Among 10 crystals of space group P4_2/mnm, we look for one whose volume per atom comes to 10.7 Å³ within 0.2 Å³, calculating the volume per atom with PBE+U in VASP for one candidate after another. For guidance we have the mean atomic mass of each candidate, which is known in advance and given in the following table.

| candidate | mean atomic mass (u) |
|---|---|
| Li2CrF6 | 20 |
| Cs2K4Co2O5 | 48 |
| VO2 | 28 |
| Ta2CoO6 | 57 |
| NbO2 | 42 |
| Li2FeCuO3 | 26 |
| Rb2Mn6O7 | 41 |
| GdCr4Ga2 | 72 |
| GdFe4As2 | 76 |
| Rb2Zn2Fe4O7 | 42 |

Previous calculations on crystals of space group P4_2/mnm indicate that the volume per atom is mostly larger where the mean atomic mass is higher. This relation, limited to crystals of space group P4_2/mnm, is used to choose the next candidate.

We begin with Cs2K4Co2O5, for which the calculation gives 21.7 Å³.

To bring the result down, a crystal with a lower mean atomic mass is chosen, namely Li2CrF6 at 20 u, and it yields 10.9 Å³.

That agrees with 10.7 Å³ within the tolerance, so this crystal is the one we were looking for.